### Finding a crystal with a chosen formation energy among crystals that contain titanium

Among 11 crystals that contain titanium, one with a formation energy of -0.3468 eV/atom (tolerance 0.0800 eV/atom) is sought. Candidates are calculated one after the other with rVV10 in the unnamed code.

To guide the choice, the table below gives the known mean atomic mass of every candidate.

| candidate | structure | mean atomic mass (u) |
|---|---|---|
| HfTi2Ge3O9 | P4mm | 42.41 |
| ZrTiSe2S2 | P3m1 | 60.19 |
| Ti2TaS6 | C2/m | 52.12 |
| Ti2MoSe6 | C2/m | 73.95 |
| TiSn2Se2S4 | C2/m | 63.50 |
| TiTaMo2S8 | Pmm2 | 56.43 |
| TiCrI6 | R3 | 107.66 |
| TiMo2Sn2S10 | P-3m1 | 53.19 |
| HfTiGe2Te8 | Cm | 116.03 |
| TiPdTe4 | P2/m | 110.78 |
| TiClO | Pmmn | 33.11 |

In earlier results for crystals that contain titanium, crystals with a higher mean atomic mass were mostly found to have a higher formation energy. This is taken into account when selecting the next candidate. Starting with Ti2TaS6, we obtain a formation energy of -1.3565 eV/atom. This is too low, so a crystal with a higher mean atomic mass is next: TiCrI6, whose mean atomic mass is 107.66 u. It gives -0.9591 eV/atom. Since the value is too low, the next candidate is HfTiGe2Te8, with a higher mean atomic mass of 116.03 u. Its result is -0.3680 eV/atom. This crystal is the one sought, and the search ends with three runs in total.